# Selecting from crystals that contain germanium by minimum direct gap

The question here is which of 12 crystals that contain germanium has a minimum direct gap of 2.657 eV, within 0.100 eV. The minimum direct gap is calculated for one candidate at a time with LDA in CP2K. Each candidate's mean nearest-neighbour distance has been calculated before, and the table below summarizes these results.

```
candidate   structure  mean nearest-neighbour distance (Å)
GePbAsP           R3m                               2.4048
Si2GeO6          C222                               1.6149
SiGe             Ama2                               2.3540
Cd2Ge2AsP3         C2                               2.3774
GeBi3SbTe7       P3m1                               3.0325
SiGe              R3m                               2.3635
SiGe2            P3m1                               2.3788
SiGe15           P3m1                               2.4093
MgGeO3           P4mm                               1.8395
Ga2SiGeO7          Cm                               1.7138
SiGeN2F2         Cmmm                               1.8443
GeSnO4           Cmmm                               1.9053
```

Earlier results for crystals that contain germanium indicate that a larger mean nearest-neighbour distance mostly goes with a smaller minimum direct gap, and the workflow uses this to choose among the candidates.

The search starts with SiGe (R3m), and the calculation gives 0.843 eV. Since the result lies below the target, a crystal with a smaller mean nearest-neighbour distance is taken next: SiGeN2F2, at 1.8443 Å, which gives 1.919 eV. This is too low, so the next candidate should have a smaller mean nearest-neighbour distance. The choice is Si2GeO6, whose mean nearest-neighbour distance is 1.6149 Å, and it gives 5.300 eV. A linear estimate based on the last two results points to a mean nearest-neighbour distance of about 1.7942 Å, so MgGeO3, whose mean nearest-neighbour distance of 1.8395 Å is nearest among those left, is calculated next. It gives 2.675 eV. The calculation for MgGeO3 gives 2.675 eV, which meets the target. In total, four runs were needed.